This part of the work searches over strain along [001] under uniaxial stress for Zr3CN2 (Immm) until its volume per atom matches 12.19 Å³ to within 0.01 Å³, using PBEsol calculations in GPAW. The available settings are -2, -1, 0, +1 and +2 %, and nothing in between can be run.

The first run, at 0 %, gives 12.06 Å³.

Our current value is too low, and stretching a crystal usually gives it more volume. That tells us which side to search, so the next setting was +2 %, giving 12.19 Å³.

This meets the target of 12.19 Å³ within the tolerance, and the search is finished.